### Finding a crystal with a chosen electron affinity among films that contain phosphorus

This part records a search among 13 films that contain phosphorus for an electron affinity of 4.8 eV, within 0.1 eV. Each candidate was calculated on its own with PBEsol in Quantum ESPRESSO 7.5.

From earlier calculations I already have the band gap of every candidate. They are listed here:

```
candidate,crystal structure,film,band gap (eV)
Ga3In2P5(11-20),R3m,5.9 Å,0.440
GaAlP2(11-20),R3m,3.9 Å,1.965
AlGa2As2P(010),Imm2,7.9 Å,0.972
Mg2Be4P3N(010),Cm,3.5 Å,2.363
Cd2PI(11-20),P3m1,6.5 Å,1.536
In2PN(11-20),P3m1,5.7 Å,0.592
Ga5P4N(100),Imm2,5.6 Å,0.501
AlGa4As4P(100),I-4m2,4.0 Å,1.500
BP(10-10),wurtzite,11.0 Å,0.462
Ga3Sb2P(11-20),P3m1,8.3 Å,0.717
GaIn2AsP2(010),Imm2,6.1 Å,0.389
Al2GaAsP2(11-20),P3m1,5.9 Å,0.335
Al2PN(11-20),P3m1,5.2 Å,1.386
```

Earlier results show that, among films that contain phosphorus, a larger band gap mostly goes with a smaller electron affinity. This guided which candidate I tried next.

The search began with In2PN(11-20), which gave an electron affinity of 4.6 eV.

The value lies below the target, so I went on to Al2GaAsP2(11-20), whose band gap is smaller (0.335 eV). It gave 5.2 eV.

From a linear estimate through the last two results, the target lies near a band gap of 0.506 eV. The closest remaining candidate is Ga5P4N(100), at 0.501 eV. It gave 4.8 eV.

Since this result is within the tolerance, I stopped here. This is the crystal the search was for.